Finding the biaxial strain in the (0001) plane that gives AlBAsN (R3m) its target density

Goal: find the biaxial strain in the (0001) plane at which the density of AlBAsN (R3m) reaches 4.212 g/cm³, within 0.008 g/cm³. We run PBE calculations in CP2K 2026.2. The setup allows runs at -2.25, -1.5, -0.75 and 0 % and at no other settings.

We start at 0 % and get 4.155 g/cm³. The current value is too low. Because stretching a crystal usually lowers its density, the search continues with −1.5 % and gets 4.266 g/cm³. The linear estimate from the last two runs points to −0.77 %. We run at −0.75 %, the closest setting we have, and get 4.210 g/cm³. This is within the tolerance, so the search stops here.